We search among 10 crystals of two elements for one whose transverse speed of sound equals 3.318 km/s to within 0.100 km/s. Each candidate is calculated in turn, using GFN1-xTB in tblite. The mean nearest-neighbour distance of every candidate is already known from earlier calculations, as the following table shows.

```
candidate,structure,mean nearest-neighbour distance (Å)
Si5Sn3,P-43m,2.472
AlP,R-3m,2.396
BAs,rock salt,2.257
Ge7Sn3,Imm2,2.494
AlAs,Pa-3,2.387
BAs,zinc blende,2.039
NbW6,Fmmm,2.779
Ge3Sn5,P-43m,2.662
SiC2,P3m1,1.714
CrW7,C2/m,2.758
```

Earlier results for crystals of two elements show that those with a larger mean nearest-neighbour distance mostly have a lower transverse speed of sound. This trend guides the choice of which candidate to try next.

We start with AlAs, for which the calculation gives 2.854 km/s.

The result falls short of the target. We therefore choose BAs (zinc blende), with its smaller mean nearest-neighbour distance of 2.039 Å, and the calculation gives 4.865 km/s.

If the last two results are joined by a straight line, the target falls at a mean nearest-neighbour distance of about 2.307 Å. The nearest candidate still available is BAs (rock salt), at 2.257 Å, with a result of 3.644 km/s.

The results gathered so far, read alongside the rule that steered the search, point to a mean nearest-neighbour distance somewhere between 2.257 Å and 2.387 Å for the crystal we are looking for. None of the remaining candidates lies in that range, so the search stops here. Of all the crystals computed, BAs (rock salt) came nearest, at 3.644 km/s.